### Search over biaxial strain in the (001) plane for a chosen mean nearest-neighbour distance of InBP2 (P-4m2)

For InBP2 (P-4m2), the biaxial strain in the (001) plane that gives a mean nearest-neighbour distance of 2.220 Å, within 0.002 Å, is sought with PET-OMAD-S calculations in UPET. The search is limited to runs at 0, +1.5, +3 and +4.5 %.

At 0 %, the result is 2.208 Å. Because stretching a crystal usually moves its atoms apart, a value that is too low points to +3 %. That setting gives 2.233 Å. On a straight line through the last two points, the target lies at about +1.4 %. A run at the nearest setting, +1.5 %, gives 2.221 Å. This is within tolerance of the target, 2.220 Å, and the search ends after three runs.